**Biaxial strain in the (0001) plane needed for a chosen in-plane stress in TiNiO3 (R3c)**

At which biaxial strain in the (0001) plane does the in-plane stress of TiNiO3 (R3c) reach -8.48 GPa, within 0.80 GPa? Calculations with rigid-ion Morse in LAMMPS 22 Jul 2025 are used to find out. For this, the options are -2, -1, +1 and +2 %, with nothing outside that list.

First up is +2 %, giving 7.58 GPa. So far the result is too high, and more stretching needs more tensile stress. That points to -1 %, and the run there gives -4.20 GPa. Using a straight line through the two latest runs, the estimate is about -2.1 %. The nearest setting available is -2 %. Result: -8.65 GPa. That is within tolerance of the target, so the search stops here after three runs.